We search 9 crystals of space group Cm that contain arsenic for one with a shear modulus of 29.2 GPa, within 0.4 GPa. Each candidate is calculated in turn with SevenNet-l3i5 in SevenNet 0.13.0. From earlier calculations, the candidates have the following formation energies.

```
candidate	formation energy (eV/atom)
Al2Ga2InAs5	-0.38
Ga2In3Sb3As2	-0.17
AlGaIn4As6	-0.30
Al3SbAsP	-0.40
AlGa2As2P	-0.43
Al7SbAs2P4	-0.51
Al6Sb3As2P	-0.31
Al3SbAs2	-0.36
Hf2MnAs2	-0.73
```

The choice is guided by a trend seen in earlier results for crystals of space group Cm that contain arsenic: a higher formation energy mostly means a lower shear modulus.

First we calculate Al3SbAs2 and obtain 26.4 GPa. Since the value is too low, we move to AlGa2As2P, which has a lower formation energy (-0.43 eV/atom). The result is 33.0 GPa. Too high, so we pick a higher formation energy. For Al2Ga2InAs5, with -0.38 eV/atom, we get 28.9 GPa. So this is the crystal that matches the target of 29.2 GPa, and the search ends.